For CaAl2GaAs (P3m1), which strain along [0001] under uniaxial stress gives a mean nearest-neighbour distance of 2.648 Å? A result within 0.001 Å counts. We find out with PBE in GPAW. Pick from -3, -2, -1 and 0 %. Those are the only settings we can run.

Our first setting is 0 %. It gives 2.655 Å. With the value too high, we look to what we know: stretching a crystal usually moves its atoms apart. This points to -2 %, which gives 2.648 Å. This is close enough to the target of 2.648 Å, and we stop after two runs.